Question: at what share of As replaced by Te is the lattice parameter c of WMoAs2P2 (Cm) equal to 5.1671 Å, within 0.0080 Å? Method: PBEsol calculations with VASP. Only the settings 0, 8.33, 12.5 and 25 % are available for runs.

Start with 0 %: the result is 5.1288 Å. The first result, taken at an end of the range, was too low. That leaves settings on one side only, so we go on with 8.33 %, which yields 5.1719 Å. This is within the tolerance, so the search stops here. For exactly 5.1671 Å, interpolation between the runs gives about 7.40 %.